## Biaxial strain in the (0001) plane as a means of setting the volume per atom of VBiC2 (P6_3mc)

Using CP2K at the LDA level, we search for the biaxial strain in the (0001) plane at which VBiC2 (P6_3mc) attains a volume per atom of 16.14 Å³, to within 0.06 Å³. No settings other than -2.4, -1.2, 0, +1.2 and +2.4 % were included in the calculations.

An initial run at 0 % yields 16.61 Å³. The result to date is too high. It is established that stretching a crystal usually gives it more volume, so the search continues with -2.4 %, for which a value of 16.03 Å³ is obtained. With the target bracketed by -2.4 % and 0 %, the next calculation is performed at -1.2 %, giving 16.33 Å³. No admissible setting is found: -2.4 % and -1.2 % are neighbouring settings whose results bracket 16.14 Å³, but neither lies within the tolerance. The nearest result, 16.03 Å³, is obtained with -2.4 %, and a straight line between the two results reaches the target at about -2.0 %.